From a set of 8 crystals that contain cadmium, a crystal with an electronic permittivity of 3.1, within 0.2, is to be found by successive PBEsol calculations with VASP 6.6.1. The band gap of each candidate, as known from earlier calculations, is listed in the following table.

| candidate | band gap (eV) |
|---|---|
| Mg3Zn2CdS6 (P3m1) | 1.903 |
| NaCdF3 (cubic perovskite) | 2.469 |
| CdGeH2O4 (Pm) | 1.351 |
| Al2CdSe4 (I-4) | 2.025 |
| Mg2ZnCdSe4 (Pm) | 1.331 |
| Mg4ZnCdO6 (P-3m1) | 2.189 |
| LiCdF3 (cubic perovskite) | 2.416 |
| Mg4CdSe4S (Imm2) | 2.049 |

Earlier results for crystals that contain cadmium show that a larger band gap mostly goes with a lower electronic permittivity, and this trend is used to guide the choice of candidates.

1. The search begins with Mg4ZnCdO6, for which an electronic permittivity of 4.0 is calculated.
2. The result lies above the target, and the next candidate is therefore NaCdF3, whose band gap is larger at 2.469 eV. A value of 2.2 is obtained.
3. Taking a straight line through the preceding two results, a band gap near 2.329 eV is predicted. Among the remaining crystals, LiCdF3 (2.416 eV) is nearest and yields 2.3.

The wanted crystal could not be located among the candidates examined. It is inferred from the results and the governing rule that its band gap lies between 2.189 eV and 2.416 eV, a range in which no untried candidate is found. Across the three runs performed, the closest value, 2.3, was computed for LiCdF3.